# Selecting from films with (001) faces by electron affinity

Using PBEsol in VASP 6.6.1, we calculate the electron affinity of 12 films with (001) faces one after the other until one reaches 2.264 eV within 0.100 eV.

For each candidate, the band gap is already known from previous calculations. The table collects these values.

```
candidate       crystal structure                   film  band gap (eV)
SnSO(001)                   P2_13                  5.7 Å            0.6
TiMoN2O2(001)                C2/m                 12.6 Å            1.3
CsSrBr3(001)                 Pnma                 16.2 Å            4.2
LuNbO4(001)                  P2/c                  7.8 Å            3.5
Ir2SbAsS2(001)               P2_1                 11.8 Å            0.4
Cs2Te(001)                   Pnma                  5.7 Å            1.5
PbF2(001)              P2_12_12_1                 12.1 Å            4.2
PtP2(001)                    Pa-3                  5.7 Å            0.5
SiO2(001)                       –  9 Å, O at the surface            3.6
BaGeO3(001)            P2_12_12_1                 19.3 Å            3.4
Na3PS4(001)                 I-43m                  6.9 Å            2.7
TaInO4(001)                  P2/c                  7.8 Å            2.6
```

The choice of the next candidate follows a trend seen in earlier results for films with (001) faces: a larger band gap mostly comes with a smaller electron affinity.

1. We begin with SnSO(001), which gives 5.453 eV.
2. Too high a value calls for a larger band gap. With 3.6 eV, SiO2(001) fits, and its calculation yields 4.443 eV.
3. The value lies above the target. We therefore choose CsSrBr3(001), with a larger band gap of 4.2 eV, and obtain 2.361 eV.

Here the result agrees with the target of 2.264 eV, which identifies this crystal as the one sought.